Calculations with PBEsol in ABINIT are used to determine the strain along [11-20] under uniaxial stress at which the uniaxial stress of LuYO3 (P3m1) comes to -0.3 GPa, within a tolerance of 0.1 GPa. For this question we are restricted to runs at -1, -0.5, +0.5 and +1 %.

Starting at +0.5 %, we obtain 0.4 GPa. The result up to this point is too high. It is known that more stretching needs more tensile stress, so the setting has to be shifted accordingly, and with -1 % the calculation gives -0.6 GPa. A linear estimate from the last two runs places the target at roughly -0.55 %, so the next run is at the nearest available setting, -0.5 %. It gives -0.3 GPa. The result is close enough to the target value of -0.3 GPa to fall within the tolerance, and the search is complete after three runs.